## Re (hcp): minimum optical phonon frequency against pressure

For Re (hcp), the minimum optical phonon frequency depends on the pressure. Using PBEsol in VASP, we search for the pressure that gives 87 cm⁻¹, within 1 cm⁻¹. Consider only 0, 2, 4 and 8 GPa, since runs at any other setting are not possible here.

We begin at 0 GPa and obtain 82 cm⁻¹. At the outermost setting the value is too low. The remaining candidates all lie on one side, and the next is 4 GPa. This run gives 91 cm⁻¹.

A straight line through the last two runs reaches the target at about 2.2 GPa. The nearest available setting is 2 GPa, which gives 87 cm⁻¹. The value is accepted. In total, three runs were made.